One by one, 9 crystals of three elements are calculated with PBEsol in Quantum ESPRESSO 7.5, with the goal of finding a maximum zone-centre phonon frequency without LO shift of 225.8 cm⁻¹ within 7.0 cm⁻¹. Earlier calculations provide the volume per atom for all of the candidates, summarised in the table that follows.

```
candidate  structure  volume per atom (Å³)
BaCd2As2       P-3m1                 26.80
HfNbC2         P-3m1                 12.25
SrAg2S2        P-3m1                 21.26
KNaS            Pnma                 24.46
Zn2HgS3         P3m1                 21.09
TaAlNi2      Heusler                 12.96
KTlO            C2/m                 22.71
Cs4SeS4        P-43m                 36.56
LiPd2Ge      Heusler                 13.41
```

Among crystals of three elements, a larger volume per atom has mostly gone together with a lower maximum zone-centre phonon frequency without LO shift in earlier results, and the search makes use of this. A first calculation on BaCd2As2 yields 166.0 cm⁻¹. That falls short of the target, which points to a smaller volume per atom. The next candidate is KTlO (22.71 Å³), and it yields 357.1 cm⁻¹. From a linear estimate based on the last two results, the target should lie at a volume per atom near 25.52 Å³. The nearest remaining candidate, KNaS at 24.46 Å³, gives 226.7 cm⁻¹. This crystal is therefore the one being looked for, and the search stops.